At which biaxial strain in the (0001) plane does the band gap of PtSnS4 (P3m1) come to 1.833 eV, to within 0.010 eV? Calculations with B3LYP in PySCF are used to answer this. The structural parameters on which these values rest were obtained in an earlier relaxation with rev-vdW-DF2. Calculations are available only at the following settings: -3, -2, -1 and 0 %.

Starting at −3 %, the value obtained is 2.088 eV. At the extreme setting used first, the value was too high. This leaves only the settings on one side to be tried. The run at −1 % gives 1.915 eV. Linear estimation from the two latest results suggests a setting of about −0.1 %. The nearest one available, 0 %, returns 1.828 eV. The deviation from the target is within the tolerance, and the search stops here.

Each of the preceding runs appears below, listed in the order of calculation.

```
strain (%)  band gap (eV)
−3                  2.088
−1                  1.915
0                   1.828
```